The biaxial strain in the (110) plane at which the in-plane stress of Si2GeSn (P-4m2) reaches -0.7 GPa, within 0.1 GPa, is sought by calculations with GFN1-xTB in tblite 0.8.0. Calculations are available for -1, -0.5, +0.5 and +1 % only.

The search is started at +1 %, which gives 0.9 GPa. So far the value is too high. -0.5 % is tried next, since more stretching needs more tensile stress. It gives -0.5 GPa.

The change was in the right direction but too small. A run further on, at -1 %, gives -1.0 GPa. Neither -1 % nor -0.5 %, adjacent among the available settings, gives a result within the tolerance, although the target of -0.7 GPa lies between them. The closest result, -0.5 GPa, is obtained for -0.5 %. The target would be reached at about -0.70 % on a linear estimate.